## Tuning the mean nearest-neighbour distance of InN (wurtzite) by biaxial strain in the (0001) plane

This experiment determines, with PBEsol in Quantum ESPRESSO, the biaxial strain in the (0001) plane at which InN (wurtzite) has a mean nearest-neighbour distance within 0.001 Å of 2.173 Å. The protocol allows calculations at 0, +1.2, +2.4 and +3.6 % and at no intermediate or further settings.

An initial run at 0 % returns 2.152 Å. The current result is too low. It is known that stretching a crystal usually moves its atoms apart, so the search moves to +1.2 %, where the value is 2.165 Å. On a linear estimate the target lies at about +1.9 %. Of the settings available, +2.4 % is nearest. It gives 2.173 Å. This is within the tolerance, and the search ends.